# Finding the biaxial strain in the (001) plane that gives TiAl (P4/mmm) a target basal-plane Drude plasma energy

The question is which biaxial strain in the (001) plane brings the basal-plane Drude plasma energy of TiAl (P4/mmm) to 4.94 eV within 0.02 eV. I calculate this with PBEsol in GPAW. My calculations cover -3, -1.5, 0, +1.5 and +3 % and nothing else.

Starting at −1.5 %, I get 5.24 eV. The result lies above the target, but the direction is not yet clear from one run, so I try −3 %. That gives 5.42 eV. From a straight line through the last two points, the target should lie at about +1.0 %. The closest setting I can use is +1.5 %, and it gives 4.99 eV. The direction was right, the step too small. At +3 %, further on, I get 4.95 eV. It meets the target of 4.94 eV within the tolerance, so I made no further runs.